Which of the crystals of space group P3m1 has the wanted minimum direct gap

Among 8 crystals of space group P3m1, which has a minimum direct gap of 0.956 eV? We accept a deviation of 0.060 eV. The minimum direct gap comes from rev-vdW-DF2 calculations in CP2K, one candidate at a time. All crystal structures had been relaxed with PBE before these calculations.

The mean atomic mass is already known for each candidate.

| candidate | mean atomic mass (u) |
|---|---|
| AlInAsP | 61.9 |
| InBN2 | 38.4 |
| Al2InSb3 | 89.0 |
| HfTiSi2C4 | 41.3 |
| AlBPN | 20.7 |
| SiGe | 50.4 |
| AlBN2 | 16.5 |
| ScBN2 | 20.9 |

In crystals of space group P3m1, a higher mean atomic mass tends to come with a smaller minimum direct gap. Earlier results show this, and it steers the next pick.

The first calculation, for AlInAsP, gives a minimum direct gap of 0.550 eV.

The value is too low. Next comes SiGe, whose mean atomic mass is lower, at 50.4 u. It gives 0.925 eV.

The target was 0.956 eV, and this crystal meets it. We stop after two runs.